To find the pressure at which GeO2 (rutile) has a mean nearest-neighbour distance of 1.8854 Å (within 0.0006 Å), I ran PBEsol calculations in VASP 6.6.1. Runs are restricted to the following settings: 0, 2, 4 and 8 GPa.

A first calculation at 8 GPa returns 1.8729 Å. So far the value is too low. The next setting follows from the fact that pressure usually brings the atoms closer together, which points to 4 GPa. Its result is 1.8791 Å.

The straight line through the two most recent points crosses the target at about -0.1 GPa. Running at 0 GPa, the nearest option, gives 1.8854 Å. That meets the target within the tolerance, and the search ends there.